The question here is which of 12 crystals that contain titanium has a Young's modulus of 139 GPa, within 9 GPa, where the Young's modulus is calculated with PET-MAD-S 1.6 in UPET 0.3.1 one candidate at a time.

Earlier calculations already give the formation energy of each candidate, as listed in the table below.

```
candidate          formation energy (eV/atom)
Ti3MoSi3Ge (Pm)                         -0.41
Ti6CN5 (P-3m1)                          -1.85
TiAlIrW (F-43m)                         -0.36
TiNbCN (P3m1)                           -0.91
Zr2HfTiSi4 (P2_1)                       -0.89
Hf5TiSi4 (P4/m)                         -0.85
TiAlIrRu (P4mm)                         -0.99
TiIr2W (P4/mmm)                         -0.59
TiPtGe2 (Pmn2_1)                        -0.48
Ti2AlAg (P3m1)                          -0.05
ZrTi4N5 (C2/m)                          -1.96
TiTaSi3Ge (C2)                          -0.45
```

For crystals that contain titanium, earlier results suggest that the formation energy and the Young's modulus mostly move in opposite directions, so those with a higher formation energy tend to have a lower Young's modulus. This guides the choice.

The search begins with TiAlIrRu, at 286 GPa. Because the result is too high, we choose TiAlIrW next, whose formation energy of -0.36 eV/atom is higher. Its value is 145 GPa. With this result the search is complete, as this crystal is the one we set out to find.